Which of 12 crystals that contain lead has a minimum direct gap of 2.4 eV, within 0.1 eV? The candidates are calculated one by one with PBEsol in Elk 10.4.9.

Prior to the search, the mean atomic mass of each candidate is known. These values are given below.

| candidate | mean atomic mass (u) |
|---|---|
| PbTe (rock salt) | 167 |
| HfPdPb (half-Heusler) | 164 |
| PbSe (rock salt) | 143 |
| Cd3PbTe4 (P-43m) | 132 |
| Pb3SeS2 (P-3m1) | 127 |
| TiSnPb2O6 (Pmm2) | 68 |
| CdPbSe2 (R-3m) | 119 |
| PbZrO3 (cubic perovskite) | 69 |
| HgPbTe2 (P3m1) | 166 |
| PbZrO3 (P4mm) | 69 |
| HfPbO3 (cubic perovskite) | 87 |
| PbS (P6_3/mmc) | 120 |

For crystals that contain lead, earlier results indicate that the minimum direct gap is mostly smaller where the mean atomic mass is higher. The choice of the next candidate follows this. A first calculation for HgPbTe2 yields 0.5 eV. With the value too low, HfPbO3 is chosen next for its lower mean atomic mass of 87 u. Its result is 2.4 eV. The result matches the target of 2.4 eV, so this is the crystal that was looked for.